# Fermi velocity of CoNiCuPt (Pmmm) as a function of biaxial strain in the (100) plane

The question is which biaxial strain in the (100) plane gives CoNiCuPt (Pmmm) a Fermi velocity of 2.50 ×10⁵ m/s, allowing 0.01 ×10⁵ m/s. It is settled by PBEsol calculations in FLEUR. Relaxed structures served as input, obtained beforehand with LDA. Of all possible settings, only -1.5, -0.75, 0, +0.75 and +1.5 % are covered by calculations.

Starting at 0 % yields 2.58 ×10⁵ m/s.

This is too high. A single run does not show which way to go, so a second run is made at -1.5 %. It gives 2.70 ×10⁵ m/s.

Drawing a straight line through the two latest results puts the target near +1.00 %. At +0.75 %, the nearest setting, the result is 2.54 ×10⁵ m/s.

A straight line through the last two runs reaches the target at about +1.31 %. The nearest available setting is +1.5 %, which gives 2.50 ×10⁵ m/s.

The search is complete after four runs, since the result lies within the tolerance.